A formation energy of −1.41 eV/atom, to within 0.09 eV/atom, is sought among 12 crystals of four elements. One candidate at a time is calculated with r2SCAN in GPAW.

Each candidate is listed with its mean atomic mass, which is known beforehand.

```
candidate            mean atomic mass (u)
Na2TiCrO6 (P4/mmm)                     24
Ag3Bi2SbSe6 (P-3m1)                   111
Zn2CdSe2S (Imm2)                       72
Ba2MgB2O6 (R-3m)                       38
TaCu5RhMo (Amm2)                       87
Zn2SiSnAs4 (I-4)                       72
TiCrAlC (P-3m1)                        35
Nb5MoC3N3 (P3m1)                       53
HfTiPb2O6 (Amm2)                       74
La2Zn6Ge2Sn (Amm2)                     85
Zn2CdHg3Te6 (Cm)                      134
BaCuAgO2 (C2/c)                        68
```

In earlier results for crystals of four elements, the mean atomic mass and the formation energy mostly rise together: a higher mean atomic mass is accompanied by a higher formation energy. The choice of candidates follows this trend. For Ba2MgB2O6, the first candidate, a formation energy of −2.99 eV/atom is calculated. As the value lies below the target, TaCu5RhMo is selected, having a higher mean atomic mass of 87 u. It gives 0.14 eV/atom. A straight line through the last two results puts the target at a mean atomic mass of about 63 u. Of the remaining candidates, BaCuAgO2 comes nearest (68 u) and gives −1.36 eV/atom. This is the crystal that was sought, and the search ends after three runs.